**Screening films that contain sodium by surface energy**

The task is to find, among 11 films that contain sodium, one whose surface energy is 1.014 J/m² within 0.030 J/m². The surface energy comes from SevenNet-0 calculations in SevenNet 0.13.0, run for one candidate at a time. For each candidate, the mean nearest-neighbour distance from earlier calculations is as follows.

```
candidate,crystal structure,film,mean nearest-neighbour distance (Å)
NaCrSe2(11-20),R-3m,3.7 Å,2.56
Na3Ag2F5(010),Immm,7.3 Å,2.37
NaTaN2(11-20),R-3m,6.2 Å,2.08
NaNiO2(100),C2/m,10.1 Å,2.00
NaLuS2(11-20),R-3m,7.7 Å,2.63
NaSb(001),P2_1/c,11.0 Å,3.07
Na5Br4Cl(100),I4/mmm,8.4 Å,2.87
NaTmO2(001),I4_1/amd,10.3 Å,2.23
Na2ClF(110),P4/mmm,10.6 Å,2.48
NaBiO3(11-20),R-3,8.4 Å,2.15
NaBiF4(11-20),R-3m,6.2 Å,2.28
```

Among films that contain sodium, a larger mean nearest-neighbour distance has mostly gone with a lower surface energy in earlier results, so the next candidate is chosen accordingly. For NaBiO3(11-20), the first candidate, the result is 0.787 J/m². To bring the value up, the next candidate has a smaller mean nearest-neighbour distance: NaNiO2(100) (2.00 Å). The result is 1.012 J/m². That is within the tolerance, so this crystal is the one being looked for.